Calculations with LDA in Quantum ESPRESSO were used to determine at which share of O replaced by Se the mean nearest-neighbour distance of CaO (rock salt) came to 2.35 Å, within 0.03 Å. Runs were possible at 0, 25, 50, 75 and 100 % and at no intermediate or further settings.

Starting at 75 %, the first result was 2.80 Å. Too high a value had been obtained, and with only one run the direction was unclear. At 50 %, the second run gave 2.68 Å. That step moved towards the target without reaching it, and a run further on, at 25 %, gave 2.54 Å. The result had moved towards the target but fell short, and the next run, at 0 %, gave 2.36 Å. With 2.36 Å at 0 %, the target was met, after four runs.